We want the share of Zn replaced by Mg at which Zn3Be2O5 (Imm2) has a density of 2.98 g/cm³, to within 0.10 g/cm³. The runs use MACE-MPA-0+D3(BJ) in MACE. The available settings are 0, 33.3, 66.7 and 100 %. There are no runs at any other setting.

We start at 66.7 %. That gives 3.65 g/cm³. That is too high, and one run does not tell us which way to go. So a second run at 33.3 %: it gives 4.34 g/cm³.

A linear estimate from the last two runs gives about 99 %. The closest available setting is 100 %, and it gives 2.95 g/cm³. That is close enough to 2.98 g/cm³, within the tolerance, so the search ends after three runs.